Which of 11 crystals that contain yttrium has a band gap of 0.879 eV, to within 0.100 eV? Calculations with PBE in SIESTA 5.4.2, one candidate at a time, answer this.

From previous calculations, the formation energy of each candidate is as follows.

| candidate | formation energy (eV/atom) |
|---|---|
| CsYCdTe3 (Cmcm) | −1.1736 |
| YCoC2 (Amm2) | −0.3956 |
| YTiSO2 (P4/mmm) | −2.4860 |
| LuYO3 (cubic perovskite) | −2.8601 |
| Y2MgAu2Sn (P3m1) | −0.6626 |
| YFeNi4N8 (F-43m) | 0.0988 |
| YAlO3 (Cm) | −3.1212 |
| CsY2AsC (P4mm) | −0.4486 |
| Y2O3 (Ia-3) | −3.6708 |
| YSc4GaN6 (C2) | −1.7499 |
| CaYCuAgO5 (P4mm) | −1.7470 |

Earlier results for crystals that contain yttrium show that those with a higher formation energy mostly have a smaller band gap, which guides the choice. The first candidate is Y2MgAu2Sn, and its band gap comes out as 0.000 eV. Since the value is too low, a crystal with a lower formation energy comes next. That is CaYCuAgO5, at −1.7470 eV/atom, and it yields 0.000 eV. The value falls short of the target, which points to a lower formation energy. The next candidate is YTiSO2, with −2.4860 eV/atom, giving 0.000 eV. The result is too low. Choosing a lower formation energy, we take YAlO3, whose formation energy is −3.1212 eV/atom, and get 3.321 eV. From a straight line through the last two results, the formation energy we want is about −2.6541 eV/atom. The nearest remaining candidate is LuYO3 (−2.8601 eV/atom), giving 0.882 eV. The result meets the target of 0.879 eV, so this is the crystal we wanted.